Control of maximum zone-centre phonon frequency without LO shift in NiAu3 (Cu3Au type) by pressure

The task is to determine the pressure at which the maximum zone-centre phonon frequency without LO shift of NiAu3 (Cu3Au type) reaches 173.81 cm⁻¹, within 0.90 cm⁻¹. This is addressed by calculations with EAM in LAMMPS. Only the following settings can be evaluated: 0, 2, 4, 6 and 8 GPa.

An initial run is made at 2 GPa and gives 160.70 cm⁻¹.

With the value too low and only one run available, the correct direction is unknown. A run at 4 GPa gives 165.47 cm⁻¹.

A linear estimate from the last two runs places the target near 7.5 GPa. The run is therefore made at 8 GPa, the closest available setting, and gives 174.39 cm⁻¹.

This satisfies the tolerance, and the search is concluded.